### Which of the films that contain arsenic has the wanted electron affinity

Which crystal, of 10 films that contain arsenic, reaches an electron affinity of 3.7 eV, within 0.1 eV? Candidates are calculated singly with PBE in VASP 6.6.1.

Each candidate's band gap is already known from earlier calculations, as listed below.

| candidate | crystal structure | film | band gap (eV) |
|---|---|---|---|
| NaMgAs(001) | P4/nmm | 14.4 Å | 0.985 |
| Al2InSb2As(11-20) | P3m1 | 6.6 Å | 0.265 |
| GaIn2AsP2(010) | Imm2 | 8.3 Å | 0.948 |
| Ga5Sb4As(100) | Imm2 | 4.3 Å | 1.002 |
| Ge15As2N18(0001) | – | 8 Å, As at the surface | 0.916 |
| B3AsN2(100) | Imm2 | 8.6 Å | 1.528 |
| Ca4AsPI2(010) | C2/m | 4.4 Å | 1.555 |
| AlGa3As2P2(010) | Cm | 6.0 Å | 0.418 |
| Al2SbAs(11-20) | P3m1 | 6.3 Å | 0.593 |
| CuAgAs2S2(100) | Pmn2_1 | 5.8 Å | 1.090 |

In earlier results for films that contain arsenic, band gap and electron affinity mostly move in opposite directions. A candidate with a larger band gap is therefore expected to have a smaller electron affinity.

1. For NaMgAs(001), the first candidate, the electron affinity comes out as 2.0 eV.
2. The result falls short of the target, so a crystal with a smaller band gap follows. Al2InSb2As(11-20), with 0.265 eV, gives 4.7 eV.
3. Linear estimate: a band gap of about 0.532 eV. Nearest remaining candidate: Al2SbAs(11-20), at 0.593 eV. Result: 4.5 eV.
4. Above the target. GaIn2AsP2(010) has a larger band gap, 0.948 eV, and gives 4.1 eV.

After four runs, no match has been found. The results and the guiding rule place the band gap of the wanted crystal between 0.948 eV and 0.985 eV, but no untried candidate lies in that interval. The nearest value came from GaIn2AsP2(010): 4.1 eV.